Using VASP at the r2SCAN level, we searched for the pressure giving VPb2Se2ClO8 (P2_1) a minimum direct gap of 1.63 eV, within 0.02 eV. The settings open to us are limited to 0, 2, 4 and 6 GPa.

The run at 2 GPa comes out at 1.49 eV.

That is too low, and one run does not show which way to go, so we tried 4 GPa next, which gives 1.37 eV.

The last two points, joined by a straight line, meet the target at about -0.3 GPa. We used 0 GPa, the nearest setting, which gives 1.63 eV.

That meets the tolerance, and the search finishes after three runs.